### Solution: choosing the uniaxial strain along z that gives Ti3Al (P6_3/mmc) its wanted volume per atom

Sought is the uniaxial strain along z that brings the volume per atom of Ti3Al (P6_3/mmc) to 16.06 Å³, to within 0.02 Å³, as calculated with PBEsol in the unnamed plane-wave code. The setting must be one of -2.2, -1.49, -0.42 and 0 %, as no other runs are possible.

Starting at -1.49 %, the result is 15.90 Å³. The value so far is too low. Since stretching a crystal usually gives it more volume, the next setting is 0 %, which gives 16.14 Å³. The straight line through the last two points meets the target near -0.50 %. Next, then, is -0.42 %, with 16.07 Å³. This is within the tolerance, so the search ends here.